The question for AlBP2 (R3m) is which strain along [0001] under uniaxial stress gives a band gap of 0.463 eV within 0.010 eV. Runs with TPSS in VASP settle it. Structures used here come from earlier relaxations with PBEsol. The setting can take the values -0.8, 0, +0.8 and +1.6 %, and runs at intermediate settings are not possible.

The first run, at 0 %, gives 0.534 eV. This is too high, and one run does not show which way to go. A second run at +1.6 % gives 0.395 eV. A linear estimate from the last two runs puts the target near +0.82 %. We run at +0.8 %, the closest available setting, and obtain 0.466 eV. With this, the target is met and the search is complete.